# Finding a crystal with a chosen Fermi velocity among crystals of space group P4/mmm that contain carbon

Calculations with WC in FLEUR are used to find, among 8 crystals of space group P4/mmm that contain carbon, one whose Fermi velocity is 6.672 ×10⁵ m/s within 0.200 ×10⁵ m/s. Candidates are taken one at a time. The geometries were taken from an earlier relaxation with PBE.

For every candidate, the mean atomic mass is known in advance:

```
candidate  mean atomic mass (u)
Ti2CN                     30.44
TaCrC2                    64.24
Hf2CN                     95.75
HfTiCN                    63.09
TaWC2                     97.20
TaNbC2                    74.47
TaMoC2                    75.23
HfCrCN                    64.13
```

Earlier results for crystals of space group P4/mmm that contain carbon show that those with a higher mean atomic mass mostly have a higher Fermi velocity. This trend, which holds for crystals of space group P4/mmm that contain carbon, guides the choice of candidates. The search starts with HfCrCN, which gives 3.965 ×10⁵ m/s. This is too low, so the next candidate has a higher mean atomic mass: Hf2CN, with 95.75 u. It gives 8.861 ×10⁵ m/s. On a straight line through the two latest results, the target corresponds to a mean atomic mass of about 81.61 u. Among the remaining candidates TaMoC2 is nearest, with 75.23 u. Its value is 6.768 ×10⁵ m/s. The crystal sought has therefore been found, after three runs.